The question was at which biaxial strain in the (001) plane the volume per atom of Zr2HfTiO8 (I-42m) would be 11.115 Å³, with a tolerance of 0.020 Å³. It was answered by runs with r2SCAN in the unnamed code. At no setting other than 0, +0.75, +1.5 and +2.25 % was a run possible.

At 0 %, the starting point, the result was 11.013 Å³.

It was known that stretching a crystal usually gives it more volume. As the value was too low, +1.5 % was chosen next, and it gave 11.245 Å³.

The straight line through the two most recent results crossed the target near +0.66 %. At +0.75 %, the nearest available setting, the result was 11.128 Å³.

The result lay within the tolerance around the target of 11.115 Å³, so no further run was made.